The question addressed here is which of 15 crystals of space group C2/m reaches a minimum direct gap of 2.32 eV, with a tolerance of 0.10 eV. It is answered by calculating the minimum direct gap with GLLB-SC in GPAW 26.7.0, candidate by candidate. The crystal structures had been relaxed with PBE+D3(BJ) before these calculations were performed. The values of the mean atomic mass, known beforehand for all candidates, are given in the table below.

| candidate | mean atomic mass (u) |
|---|---|
| GaTe | 98.66 |
| Mg2CdCl6 | 41.52 |
| ZrHf3S8 | 73.60 |
| NbS2Cl2 | 45.59 |
| ZrHfSe2S2 | 81.96 |
| PtSnS4 | 73.67 |
| BiSbTe3 | 142.71 |
| W2Se3S | 106.11 |
| SnSeS | 76.58 |
| SbBr3 | 90.37 |
| MoTeSe | 100.84 |
| ScAuCl4 | 63.95 |
| HfSnSe4 | 102.18 |
| CdHgCl4 | 75.80 |
| HfPt2Se6 | 115.83 |

Previous results for crystals of space group C2/m suggest that the minimum direct gap is mostly smaller when the mean atomic mass is higher, and the candidates are chosen accordingly.

For the first candidate, BiSbTe3, the calculation yields 0.34 eV. With the value too low, HfPt2Se6 is chosen next for its lower mean atomic mass of 115.83 u. The calculation returns 0.88 eV. The straight line defined by the last two results meets the target at a mean atomic mass of approximately 44.15 u. The next calculation is therefore for NbS2Cl2, whose mean atomic mass of 45.59 u is the closest available, and it gives 2.34 eV. This is close enough to the target of 2.32 eV, and the search concludes with this crystal after three runs.